Here 14 films with (10-10) faces are searched for a maximum atomic spin moment of 4.0 μB, within 0.1 μB. PBE runs in VASP take them one after another. For each candidate, earlier calculations have already given the density of states near the Fermi level:

```
candidate       crystal structure                    film  DOS within 0.2 eV of the Fermi level (states/eV per atom)
TaCo2(10-10)             P6_3/mmc                   8.3 Å                                                       1.49
NiPd(10-10)                  R-3m                   6.2 Å                                                       1.58
MnCrSe2(10-10)              P-3m1                   6.6 Å                                                       0.59
FeSe(10-10)              wurtzite                  13.5 Å                                                       1.12
CoPd(10-10)                  R-3m                   3.9 Å                                                       1.31
CoAg(10-10)                  R-3m                   3.9 Å                                                       1.63
Ni(10-10)                       –  9 Å, Ni at the surface                                                       1.89
Al2Co(10-10)                P-3m1                   7.1 Å                                                       0.76
CoRh(10-10)                  R-3m                   6.1 Å                                                       1.60
MnNiTe2(10-10)              P-3m1                   3.5 Å                                                       0.70
NiPt(10-10)                  R-3m                   5.5 Å                                                       1.61
FePd(10-10)                  R-3m                   3.9 Å                                                       0.89
MnBi(10-10)             NiAs type                   7.5 Å                                                       0.50
Fe2Si(10-10)                P-3m1                  10.2 Å                                                       0.71
```

In earlier results on films with (10-10) faces, densities of states near the Fermi level and maximum atomic spin moments mostly move in opposite directions: a higher density of states near the Fermi level, a smaller maximum atomic spin moment. That guides the choice.

A first run on Al2Co(10-10) returns a maximum atomic spin moment of 1.5 μB. The last result is below the target, so the search moves to a lower density of states near the Fermi level. MnCrSe2(10-10), with 0.59 states/eV per atom, gives 4.0 μB. The search ends here, after two runs. This crystal is the one sought.